Calculations with PET-MAD-S 1.6+D3(BJ) in UPET are used to determine the biaxial strain in the (11-20) plane at which LaCuO2 (R-3m) attains a strain normal to the plane of 1.4 %, to within 0.3 %. It should be kept in mind that the available settings are restricted to -3, -1.5, +1.5 and +3 %, and no calculation can be performed between or beyond them.

At +3 %, the starting point, the result is −2.6 %. It is known that a crystal that is stretched in a plane usually gets thinner across it. With the current value too low, this fixes the side on which the search must continue, and the run with −1.5 % returned 1.5 %. That is close enough to 1.4 %, so no further run is needed.